Which of 11 crystals that contain hafnium has a volume per atom of 15.50 Å³, within 0.30 Å³? We calculate the volume per atom for one candidate at a time, with PBEsol in VASP 6.6.1. For each candidate, the table shows its known mean atomic mass.

```
candidate     structure  mean atomic mass (u)
HfCuGe           I4/mmm                   105
HfV             WC type                   115
Hf2Ta              P3m1                   179
HfTaAl3C4         P-6m2                    54
HfWN2O2            C2/m                    70
BaHfN2              R3m                    86
HfSi2GePb2N8         Cm                    60
HfTiW2Si8          Amm2                    68
ZrHf2MoN4          P3m1                    75
Zr2HfN3            Immm                    67
Zr2HfMoN4            Cm                    64
```

Among crystals that contain hafnium, a higher mean atomic mass mostly goes with a larger volume per atom, according to earlier results. The search uses this to pick the next candidate.

The first candidate is Zr2HfN3. Its volume per atom comes out at 11.65 Å³. To bring the value up, we need a higher mean atomic mass. HfV has 115 u and gives 17.72 Å³. Fitting a straight line to the last two results gives a mean atomic mass of about 97 u. So HfCuGe is next, at 105 u. Its result is 15.60 Å³. This is the crystal the search was looking for.